This part searches for a value of the share of Ni replaced by Pd that brings the net spin moment per atom of FeCo2Ni5 (Pm) to 1.100 μB. Results within 0.004 μB count as a match. The method is PBEsol, and the program is VASP 6.6.1. Results can be computed for 0, 40, 60, 80 and 100 %, but not for any other setting.

At 60 %, the first run gives 1.080 μB.

This is too low. One result is not enough to tell which way to change the setting. I therefore tried 80 %, which gives 1.059 μB.

A linear estimate from the last two runs puts the target near 41 %. The closest setting I can use is 40 %. The result there is 1.100 μB.

This result is within the tolerance of the target. The search ends here.